This search looked for a crystal among 11 crystals that contain fluorine whose band gap was 1.659 eV to within 0.300 eV. Each candidate was calculated separately with LDA in VASP. The geometries had been relaxed with a different method, r2SCAN, prior to these calculations. The candidates and their known mean atomic mass were as follows.

```
candidate              mean atomic mass (u)
CsRbPdBr5F (Imm2)                     82.59
Sr2Ti2Bi2OF2 (I4/mmm)                 82.55
NaMgF3 (Cmcm)                         20.86
ZnPbF4 (Cmc2_1)                       58.10
VCuI2F (P2/m)                         77.46
SrF2 (fluorite)                       41.87
Sr2Ti2P2OF2 (I4/mmm)                  42.99
Ta2F (Fmmm)                          126.97
NaScF4 (P-6)                          23.99
LiGaPdF6 (P-31c)                      33.01
Ba2CdSe2F2 (P-4m2)                    83.29
```

In earlier results for crystals that contain fluorine, a smaller band gap was mostly found where the mean atomic mass was higher. This trend guided the search.

1. SrF2 was calculated first and gave 6.550 eV.
2. The result was above the target, so the next candidate had a higher mean atomic mass. This was Ba2CdSe2F2 (83.29 u), which gave 1.684 eV.

With a result within the tolerance around the target of 1.659 eV, this crystal was taken as the match after two runs.